### Substitution energy across nitrogen-doped crystals: a targeted search

The question is which of 10 nitrogen-doped crystals reaches a substitution energy of 2.8 eV to within 0.2 eV. Candidates are calculated one after another with r2SCAN in the unnamed plane-wave code. The candidates and their change in volume per atom, as obtained in earlier calculations, are set out below.

| candidate | crystal structure | defect | change in volume (%) |
|---|---|---|---|
| In2Ni3Se2 | R-3m | N-doped, cell of 28 atoms | −2.70 |
| LuScAl2O6 | P-3m1 | N-doped, cell of 30 atoms | 0.74 |
| MgNi3C | Pm-3m | N-doped, cell of 35 atoms | −0.07 |
| Na3InP2O8 | C2/m | N-doped, cell of 42 atoms | 0.76 |
| MgSb2O6 | P4_2/mnm | N-doped, cell of 36 atoms | 0.78 |
| RuO2 | Pa-3 | N-doped, cell of 48 atoms | 0.11 |
| CdSiP2 | I-42d | N-doped, cell of 32 atoms | −3.34 |
| Ti4O5 | I4/m | N-doped, cell of 36 atoms | −0.04 |
| Cu2GeTeS2 | Imm2 | N-doped, cell of 30 atoms | −3.00 |
| Y2CS | R-3m | N-doped, cell of 28 atoms | −1.17 |

Earlier results for nitrogen-doped crystals show that those with a larger change in volume per atom mostly have a higher substitution energy. This guides the choice of candidates.

The first candidate is N-doped MgNi3C, and its substitution energy comes out at −0.4 eV. This is too low, so a crystal with a larger change in volume per atom is taken next: N-doped MgSb2O6, with 0.78 %. It gives 4.6 eV. On a linear estimate the target corresponds to a change in volume per atom of about 0.47 %. Among those left, N-doped LuScAl2O6 lies closest with 0.74 %. Its result is 6.1 eV. For N-doped LuScAl2O6 the value moved in the wrong direction. The change in volume per atom is thus not the only factor, and further candidates are calculated. Since the value lies above the target, N-doped Ti4O5 is chosen for its smaller change in volume per atom of −0.04 %. Its result is 1.5 eV. The last two results, taken on a straight line, point to a change in volume per atom of about 0.18 %. The next candidate is therefore N-doped RuO2 (0.11 %), giving 2.7 eV. This crystal meets the target of 2.8 eV, which concludes the search after five runs.